**The refractive index of Ga2S3 (Cc) as a function of pressure**

My aim in this section is to find the pressure at which Ga2S3 (Cc) attains a refractive index of 2.352, to within 0.008. The calculations were done with r2SCAN, using the unnamed code. Calculations are available only at the following settings: 0, 2, 4 and 8 GPa.

The first run, at 0 GPa, gives 2.337. I began at one end of the range of settings, and the result there was too low. All remaining candidates lie on the opposite side, so the second run uses 4 GPa. It gives 2.410. The results at 0 GPa and 4 GPa fall on either side of the target. A run at 2 GPa, between them, gives 2.376. The search ends without a setting that satisfies the tolerance. I find the target of 2.352 enclosed by the results of the neighbouring settings 0 GPa and 2 GPa, yet both miss it by too much. The closest result is 2.337, for 0 GPa. Interpolating linearly between the two, I estimate that the target would be reached at about 0.8 GPa.